Searching crystals that contain germanium for a wanted volume per atom

Which of 10 crystals that contain germanium has a volume per atom of 24.50 Å³, within 0.50 Å³? The volume per atom is calculated with LDA in CP2K 2026.2, one candidate at a time. For every candidate, the mean atomic mass is already available:

| candidate | structure | mean atomic mass (u) |
|---|---|---|
| Ge5SnN8 | Pm | 42.42 |
| AlGe | Cmmm | 49.81 |
| Ge4TeSe3 | R3m | 81.88 |
| MgGeS3 | R-3 | 38.62 |
| Ge2Bi2Te5 | P-3m1 | 133.47 |
| Si4GeC3 | P-4m2 | 27.63 |
| Ga2GeTe4 | R-3m | 103.21 |
| MgAg2GeSe4 | I-4 | 78.57 |
| Ti2GeO6 | C222 | 29.37 |
| Ge3Sn | P-3m1 | 84.15 |

The choice is guided by earlier results for crystals that contain germanium, where a larger volume per atom is mostly found together with a higher mean atomic mass.

1. The first candidate is Ge2Bi2Te5, with a volume per atom of 29.76 Å³.
2. Too high. A lower mean atomic mass is needed, so Ga2GeTe4 (103.21 u) is next, giving 25.88 Å³.
3. From a linear estimate based on the last two results, the target lies near a mean atomic mass of 92.45 u. We take Ge3Sn (84.15 u) and get 24.51 Å³.

The search among the candidates therefore ends with this crystal, whose result lies within the tolerance.